At which biaxial strain in the (0001) plane does the volume per atom of Sb (R-3m) reach 31.981 Å³, within 0.040 Å³? This section answers the question with r2SCAN calculations in VASP. You may choose only among -1, 0, +1 and +2 %, since no other settings can be run.

As a starting point, we take +1 %. The result is 31.715 Å³. To correct a value that is too low, we use the fact that stretching a crystal usually gives it more volume. This leads to +2 %, and the run gives 31.986 Å³. That is close enough to 31.981 Å³, and no further runs are needed. Between the runs, an interpolation gives about +1.98 % as the point where the value equals 31.981 Å³ exactly.